**Finding the biaxial strain in the (001) plane at which TiAl2 (I4_1/amd) attains a chosen volume per atom**

I sought the biaxial strain in the (001) plane at which the volume per atom of TiAl2 (I4_1/amd) reaches 16.47 Å³ within 0.02 Å³, using MEAM calculations in LAMMPS 22 Jul 2025. Calculations can be carried out only at the following settings: 0, +1, +2 and +3 %.

The initial calculation at +1 % resulted in 16.64 Å³. It is known that stretching a crystal usually gives it more volume. As my value so far was too high, I moved to 0 %, where the calculation gave 16.48 Å³. With this value inside the tolerance, I stopped the search after two runs in total.